Selecting from films with (100) faces a crystal with a chosen ionisation energy

Here the search runs over 12 films with (100) faces. The aim is an ionisation energy of 6.770 eV, within 0.200 eV, and each candidate is calculated separately with HSE06 in the unnamed plane-wave code.

Previous calculations provide the band gap for all candidates. They are shown in the table that follows.

```
candidate,crystal structure,film,band gap (eV)
Ga2O3(100),Pbcn,11.0 Å,4.0
Ca2SnO4(100),Pbam,8.6 Å,2.9
Cu2SiS3(100),Cmc2_1,5.4 Å,2.7
ZnCd4Te4Se(100),I-4m2,9.0 Å,2.1
Sr2ZnCu2S2O2(100),I4/mmm,4.0 Å,1.1
BaAgSeF(100),P4/nmm,6.5 Å,1.8
Mg2CdSeS2(100),Cmc2_1,18.5 Å,3.5
ScZrTaO6(100),P4_2nm,9.6 Å,5.2
Pb3O4(100),Pbam,6.8 Å,2.7
ScHfTaO6(100),P4_2nm,7.2 Å,5.1
Ag2SnSeS2(100),Cmc2_1,18.3 Å,1.6
ZnGeO3(100),Pnma,5.1 Å,3.1
```

The choice is guided by what earlier results show for films with (100) faces: a larger band gap usually comes with a higher ionisation energy.

First we calculate Ga2O3(100), which gives 7.511 eV.

The result lies above the target. We therefore turn to a crystal with a smaller band gap, namely Mg2CdSeS2(100) (3.5 eV), and obtain 6.780 eV.

This crystal is therefore the one we were looking for.